# Searching crystals that contain lead for a target formation energy

Among 12 crystals that contain lead, we seek one with a formation energy of −2.60 eV/atom, allowing a deviation of 0.10 eV/atom. Each candidate is calculated separately with r2SCAN, using the unnamed code.

Values of the mean nearest-neighbour distance for all candidates, taken from earlier calculations, appear in the following table.

\begin{tabular}{lr}
\hline
candidate & mean nearest-neighbour distance (Å) \\
\hline
ThPb (CsCl type) & 3.406 \\
BaPb5 (P6/mmm) & 3.329 \\
SnPb3 (I-42d) & 3.137 \\
Li2PbF6 (P321) & 1.997 \\
SiPbO3 (cubic perovskite) & 2.009 \\
Sc2ZrPbO6 (R32) & 2.053 \\
SnPb4TeSe4 (R3m) & 3.083 \\
ZrAl2PbO6 (R32) & 1.973 \\
ThPb (P4/mmm) & 3.434 \\
La2ZrPbO6 (R32) & 2.181 \\
SiPbO4 (F-43m) & 1.674 \\
Ba2CaTi4PbO12 (Fmm2) & 2.020 \\
\hline
\end{tabular}

Since earlier results for crystals that contain lead show that those with a larger mean nearest-neighbour distance mostly also have a higher formation energy, the mean nearest-neighbour distance served as a guide in choosing the next candidate.

A first calculation, for SnPb4TeSe4, returns −0.59 eV/atom.

Since the value lies above the target, the search moves to a smaller mean nearest-neighbour distance and takes Li2PbF6 (1.997 Å), which yields −2.60 eV/atom.

This crystal is the one that was looked for, and the search stopped here.